Adjustment of biaxial strain in the (001) plane toward a set mean nearest-neighbour distance for SiSn3C4 (P-43m)

The aim was to find the biaxial strain in the (001) plane at which the mean nearest-neighbour distance of SiSn3C4 (P-43m) reached 2.012 Å, within 0.002 Å. Calculations with optB86b-vdW in VASP were used. Runs were possible only at -2.4, -1.2, 0, +1.2 and +2.4 %.

The first run, at 0 %, gave 2.029 Å. It is known that stretching a crystal usually moves its atoms apart. Because the current value was too high, -1.2 % was chosen next. It gave 2.020 Å. From a straight line through the last two points, the target lay at about -2.3 %. A run at the nearest available setting, -2.4 %, returned 2.011 Å. The result fell inside the tolerance, so no further runs were made. The search took three runs.